### Search over biaxial strain in the (001) plane for the in-plane stress of LaCuSO (P4/nmm)

For LaCuSO (P4/nmm), the biaxial strain in the (001) plane giving an in-plane stress of 1.4 GPa, within 0.3 GPa, was sought. The runs used PBEsol in VASP. Runs were available for -2, -1, +1 and +2 %, and only for these.

Starting at +2 %, the calculation returned 3.1 GPa. It is known that more stretching needs more tensile stress. With the value too high, −1 % was chosen next and gave −1.8 GPa.

Taking a straight line through the previous two runs, the target lay at about +1.0 %. +1 % was the nearest setting available and gave 1.6 GPa. With this the target of 1.4 GPa was met within the tolerance, and the search stopped.